This section searches 12 crystals that contain silicon for one whose electronic permittivity is 3.11, within 0.40. Each candidate is calculated in turn with PBEsol in VASP. The table below collects the band gap of the candidates, as found in earlier calculations.

```json
[
  {"candidate": "Cd2SiGeP4 (I-4)", "band gap (eV)": 1.3},
  {"candidate": "LuNbSi2O8 (I-4m2)", "band gap (eV)": 2.8},
  {"candidate": "HfSi3O8 (Fmm2)", "band gap (eV)": 4.9},
  {"candidate": "Mg4SiPbO8 (F-43m)", "band gap (eV)": 1.7},
  {"candidate": "ZrTiSi2O8 (Pm)", "band gap (eV)": 4.2},
  {"candidate": "Mg3ZnSi4O12 (C2)", "band gap (eV)": 4.1},
  {"candidate": "SiGeO4 (I-4m2)", "band gap (eV)": 3.4},
  {"candidate": "SnSiO4 (Pmmm)", "band gap (eV)": 1.7},
  {"candidate": "MgZn3Si4O12 (C2)", "band gap (eV)": 3.7},
  {"candidate": "Al2InSi3C3N3 (P31m)", "band gap (eV)": 2.9},
  {"candidate": "TiPtSi (half-Heusler)", "band gap (eV)": 0.9},
  {"candidate": "Si2GeSnO8 (P2)", "band gap (eV)": 2.8}
]
```

Since earlier results for crystals that contain silicon show that those with a larger band gap mostly have a lower electronic permittivity, the band gap of each candidate offered a guide to where its electronic permittivity would lie. The search starts with Cd2SiGeP4, which gives an electronic permittivity of 11.86. With the value too high, a candidate with a larger band gap follows. SiGeO4, whose band gap is 3.4 eV, gives 3.61. The last two results, joined by a straight line, point to a band gap of about 3.5 eV. Running MgZn3Si4O12 (3.7 eV), the nearest remaining, gives 3.16. This matches the target of 3.11, so the search stops with this crystal.